One of 11 crystals that contain titanium is wanted whose entropy at 298 K is 20.15 J/(K·mol of atoms) within 0.80 J/(K·mol of atoms). The entropy at 298 K comes from PBEsol runs in VASP 6.6.1, one crystal per run.

The volume per atom of each candidate is known from earlier calculations:

```
candidate           volume per atom (Å³)
Ti3AlB (Pm-3m)                      15.2
TiRu6W (P4/mmm)                     13.9
Hf2TiN3 (P-3m1)                     10.7
HfTi3B8 (P6/mmm)                     8.8
TiZn3 (Cu3Au type)                  14.3
Ti4Fe3Re (Im-3m)                    13.1
TiTa2B6 (R-3m)                       8.8
TiRu6Mo (P4/mmm)                    13.8
TiO2 (I4_1/amd)                     11.3
ZrTi (P4/mmm)                       19.4
TiAl (I4_1/amd)                     16.0
```

Among crystals that contain titanium, a larger volume per atom has mostly gone with a higher entropy at 298 K in earlier results, and the search uses this.

The first candidate is Ti3AlB, with an entropy at 298 K of 23.10 J/(K·mol of atoms). The result is above the target. We move to a smaller volume per atom and take TiZn3 (14.3 Å³), which gives 33.44 J/(K·mol of atoms). TiZn3 gives a result further from the target than its volume per atom would suggest. The volume per atom is not all that counts, and the search goes on. Since that is too high, Hf2TiN3, with a smaller volume per atom of 10.7 Å³, is next. Result: 19.86 J/(K·mol of atoms). The crystal fits the target 20.15 J/(K·mol of atoms). The search is finished.